**Target volume per atom of GaN (P4_2/mnm): scan over share of Ga replaced by Al**

The question was at which share of Ga replaced by Al the volume per atom of GaN (P4_2/mnm) would come to 10.8 Å³, with a tolerance of 0.1 Å³. Calculations with HSE06 in the unnamed code were used to answer it. The available settings were 0, 25, 50, 75 and 100 %, and no runs were made at other values.

The search began with a run at 25 % and a result of 11.6 Å³. The value was above the target. Since a single run gave no direction, we tried 50 % next, which gave 11.3 Å³.

A linear estimate from the last two runs put the target at about 92 %, so we ran at 100 %, the closest setting available. It gave 10.8 Å³. This was close enough to the target, and we stopped the search at that point.

For reference, the runs described above are given below in the order in which they were performed.

| share replaced (%) | volume per atom (Å³) |
|---|---|
| 25 | 11.6 |
| 50 | 11.3 |
| 100 | 10.8 |